Which of 14 crystals that contain cobalt has a mean nearest-neighbour distance of 2.550 Å, within 0.020 Å? The mean nearest-neighbour distance is calculated with PET-OMAD-S in UPET, one candidate at a time.

The known mean atomic masses of the candidates are listed below.

```
candidate,structure,mean atomic mass (u)
Ti2Ta2NbCo5,P4/mmm,85
HfCo6Ge6,P6/mmm,74
CoGe,C2/m,66
TiCoCu2,P4mm,58
NbCo3,Cu3Au type,67
LuYCo6B4,P6/mmm,55
CoAgO2,P6_3/mmc,50
ScZrCo4Si4,Cmmm,48
Co3IrSi4,R3,60
CoBi,NiAs type,134
Al2CoRu,P4/mmm,53
NaCo2AgO4,C2/m,39
YCo2B2,I4/mmm,46
Zr4Co7Ge6,Im-3m,71
```

Earlier results for crystals that contain cobalt link mean atomic mass and mean nearest-neighbour distance: where the mean atomic mass is higher, the mean nearest-neighbour distance is mostly larger. This rule guides the search.

1. The search starts with ScZrCo4Si4, which gives 2.350 Å.
2. Too low, so the search moves to a higher mean atomic mass. Zr4Co7Ge6, at 71 u, gives 2.489 Å.
3. A straight line through the last two results puts the target at a mean atomic mass of about 81 u. Of those left, Ti2Ta2NbCo5 comes nearest (85 u), and it gives 2.559 Å.

This crystal meets the target within the tolerance, which ends the search.